At which biaxial strain in the (001) plane does the band gap of AlGaIn2P4 (P-4m2) reach 1.204 eV, within 0.004 eV? This is answered here by calculations with LDA in SIESTA. All geometries had been relaxed with r2SCAN prior to the calculations reported here. For reference, the available settings are -1, -0.5, 0, +0.5 and +1 %, and no others.

The search starts at 0 %, with a result of 1.229 eV.
With the value too high and only one point so far, we add a run at -1 %, which gives 1.270 eV.
A linear estimate based on the two most recent runs points to about +0.61 %. Running at the nearest setting, +0.5 %, gives 1.206 eV.
That is close enough to the target of 1.204 eV, and the search stops here.